The task was to find the pressure that brought the density of GaAlAs2 (R3m) to 4.548 g/cm³, within 0.006 g/cm³. Each run was an r2SCAN calculation done in GPAW 26.7.0. We could only run calculations at 0, 0.5, 1, 1.5 and 2 GPa, so we limited the search to these settings.

We began with a run at 0 GPa, which gave 4.464 g/cm³. We were too low at this stage. Since pressure raises the density, we moved to 0.5 GPa, on the side that should correct this. That run gave 4.494 g/cm³. We drew a straight line through the last two results. It crossed the target at about 1.40 GPa, so we ran the nearest available setting, 1.5 GPa, and got 4.551 g/cm³. The value lay within the tolerance, and the search was complete after three runs.